The question is at which pressure the volume per atom of ZrHf2TiO8 (P-4m2) reaches 10.85 Å³, within 0.02 Å³. We answer it with PBE calculations in VASP. The settings we can actually compute are 0, 1.5, 3 and 6 GPa, and no others.

The first calculation is at 0 GPa, and it gives 11.04 Å³. So far the result is too high. The physics helps here: pressure lowers the volume per atom. Following that, we run 1.5 GPa and obtain 10.94 Å³. A straight line through the last two runs reaches the target at about 2.9 GPa. The nearest available setting is 3 GPa, and it gives 10.85 Å³. That is inside the tolerance. No further runs are needed.